**Protocol: finding a chosen electron affinity within a set of sheets that contain sulfur**

The electron affinity is to be calculated with HSE06+D3(BJ) in VASP 6.6.1, one crystal at a time, until one of 8 sheets that contain sulfur is found with a value of 4.42 eV, within 0.05 eV. The structures used here had been relaxed beforehand with a different method, PBE+D3(BJ). Before the search starts, the band gap of the candidates is already available from earlier calculations. The values are collected here.

| candidate | form | band gap (eV) |
|---|---|---|
| Al2SeS | single layer | 2.873 |
| SnS2 | 2 layers | 2.262 |
| SnSeS | 2 layers | 1.482 |
| GaS | single layer | 3.360 |
| Sb4Se3S3 | 2 layers | 1.480 |
| BiSbS3 | 2 layers | 1.068 |
| Bi2Se2S | parallel, Se over S | 0.951 |
| Bi2S3 | parallel, S over Bi | 1.422 |

In earlier results for sheets that contain sulfur, those with a larger band gap mostly had a smaller electron affinity. This trend is used to decide which candidate to try next.

Candidate 1 is GaS, giving 3.50 eV. The value is too low. We move to a smaller band gap and take SnS2 (2.262 eV), which gives 5.04 eV. Joining the last two results by a straight line gives a band gap of roughly 2.704 eV for the target. The nearest candidate left is Al2SeS (2.873 eV), and it gives 3.74 eV. The search is concluded at this step. Given the rule that guided it and the values obtained, the band gap sought lies between 2.262 eV and 2.873 eV. Among the candidates that have not been tried, there is none in this range. For comparison, the closest result was that of SnS2, at 5.04 eV, after three runs in total.